The question is which of 10 single layers has an effective electron mass of 2.006 mₑ, within 0.020 mₑ. We calculate the effective electron mass one candidate at a time with PBE in CP2K 2026.2. The geometries were taken as relaxed with PBE+D3(BJ), a different method from the one used for these results. We already have the band gap of every candidate from earlier calculations. The table sums it up.

| candidate | band gap (eV) |
|---|---|
| Ta2BiPS4O4 | 2.37 |
| HfSn2Se6 | 0.36 |
| WMoS4 | 1.80 |
| W2SeS3 | 1.86 |
| ZrHf3Se7S | 0.53 |
| ZrHf3Se4S4 | 0.65 |
| WMoO4 | 1.17 |
| ZrMoTeO8 | 3.27 |
| HfPt2S6 | 1.34 |
| Nb2O5 | 2.83 |

Among single layers, those with a larger band gap mostly have a larger effective electron mass as well, judging by earlier results. That shapes which candidate we try.

1. For the first candidate, WMoO4, the effective electron mass is 0.424 mₑ.
2. We fell short, so the next pick has a larger band gap. That is ZrMoTeO8, with 3.27 eV, giving 1.995 mₑ.

This crystal fits the requirement, which wraps up the search after two runs.